The task is to find which of 8 films with (100) faces has an electron affinity of 5.1 eV, within 0.1 eV. The electron affinity is calculated for one candidate at a time with r2SCAN+D3(BJ) in the unnamed code. A prior relaxation with PBEsol provided the crystal structures for these calculations. The table below collects the band gap of all candidates, as obtained in earlier calculations.

| candidate | crystal structure | film | band gap (eV) |
|---|---|---|---|
| Mg5Zn10Te9S6(100) | – | 11 Å, S at the surface | 1.9 |
| Sr2ZrTiO6(100) | I4/m | 5.6 Å | 4.1 |
| MgZn2Te3(100) | – | 11 Å, Te at the surface | 2.3 |
| Zn5Se2S3(100) | C2 | 17.3 Å | 1.8 |
| Mg5Zn10Te9Se6(100) | – | 11 Å, Se at the surface | 2.1 |
| AlIn4As3P2(100) | I-4m2 | 8.4 Å | 1.4 |
| AlIn2Sb2As(100) | Imm2 | 8.8 Å | 1.1 |
| Mg2SiSnN4(100) | I-4 | 9.4 Å | 0.2 |

Among films with (100) faces, a larger band gap mostly goes with a smaller electron affinity, according to earlier results. This guides the choice of candidates.

The first run, for Mg5Zn10Te9S6(100), yields an electron affinity of 3.7 eV. Too low. The next candidate, Mg2SiSnN4(100), has a smaller band gap of 0.2 eV and gives 5.1 eV. The value meets the target 5.1 eV within the tolerance, so this crystal is the result of the search.